Adjustment of the pressure for a chosen band gap of BaSrTiSnO6 (Pmmm)

I searched for the pressure at which the calculated band gap of BaSrTiSnO6 (Pmmm) equals 2.823 eV within 0.020 eV. All runs used PBE in VASP 6.6.1. I could run the calculations only at the following settings: 0, 2.5, 5 and 7.5 GPa.

My first calculation was made at 0 GPa and gave 2.384 eV.

At the extreme setting used first, the result came out too low. This left settings on one side only, and the following run, at 5 GPa, gave 2.679 eV.

The last two runs, joined by a straight line, point to about 7.4 GPa. I therefore calculated at 7.5 GPa and obtained 2.817 eV.

This meets the target: at 7.5 GPa, the value is 2.817 eV. The search took three runs.